What we set out to find was the biaxial strain in the (0001) plane that brought the minimum direct gap of AlInO3 (P6_3/mmc) to 2.752 eV within 0.010 eV, using PBE calculations in CP2K. Before any of this, the crystal structures had been relaxed with r2SCAN. Only the settings -1.5, -0.75, 0, +0.75 and +1.5 % are admissible for the calculations.

The first run, at 0 %, gave 2.686 eV.

Since the result was too low and one run said nothing about the direction, the next run went at +1.5 %. It came out at 2.557 eV.

Going by a straight line through the two latest results, the target sat at roughly -0.77 %. The closest setting on offer was -0.75 %, which came out at 2.754 eV.

So we had hit the target within the tolerance and stopped.